At which biaxial strain in the (0001) plane does the volume per atom of Zr5C2N3 (R-3m) come to 11.97 Å³, within 0.05 Å³? Calculations with r2SCAN, performed in VASP 6.6.1, are used to answer this. Calculations are available only at the following settings: -3, -1.5, 0, +1.5 and +3 %.

The search begins at 0 %, which gives 12.49 Å³.

The value so far is too high. Since stretching a crystal usually gives it more volume, the next run uses -3 %, which gives 11.98 Å³. The result agrees with the target of 11.97 Å³ within the tolerance, so no further runs are needed.